Search among films with (111) faces for a given surface energy

The question is which of 11 films with (111) faces has a surface energy of 0.771 J/m², within 0.040 J/m². The surface energy is calculated with EAM in LAMMPS 22 Jul 2025, one candidate after the other. For each candidate, the mean nearest-neighbour distance is known from earlier calculations. The table shows these values.

```
candidate   crystal structure    film  mean nearest-neighbour distance (Å)
Pt(111)                   fcc  18.1 Å                                 2.73
Ag(111)                   fcc   7.0 Å                                 2.87
Al2Pd(111)       antifluorite  10.3 Å                                 2.57
Pd(111)                   fcc  13.7 Å                                 2.71
Ag3Pd(111)         Cu3Au type   7.1 Å                                 2.80
Ag3Au(111)         Cu3Au type   7.0 Å                                 2.83
MgAg3(111)         Cu3Au type   7.2 Å                                 2.88
Al2Cu(111)       antifluorite   6.6 Å                                 2.44
Co3Cu(111)         Cu3Au type   8.2 Å                                 2.49
Fe3Pt(111)         Cu3Au type  10.6 Å                                 2.50
Al2Pt(111)       antifluorite  13.6 Å                                 2.53
```

Among films with (111) faces, a larger mean nearest-neighbour distance mostly goes with a lower surface energy. Earlier results show this, and the search uses it.

Candidate 1 is Ag3Au(111), with a result of 0.936 J/m². This is too high. So a crystal with a larger mean nearest-neighbour distance is next: MgAg3(111), with 2.88 Å. It gives 0.760 J/m². This crystal is the match. The search took two runs.